Finding the biaxial strain in the (100) plane that gives TiSi2O6 (C222) the wanted band gap

The goal is a band gap of 4.16 eV for TiSi2O6 (C222), within 0.02 eV. We vary the biaxial strain in the (100) plane and calculate each setting with LDA in Quantum ESPRESSO 7.5. We can run the calculations only at -2.4, -1.2, 0, +1.2 and +2.4 %.

We begin with -1.2 %, which gives 4.38 eV.

This is too high, and one run does not show which way to go, so we try +1.2 % next. It gives 4.17 eV. This meets the target of 4.16 eV within the tolerance, which ends the search after two runs.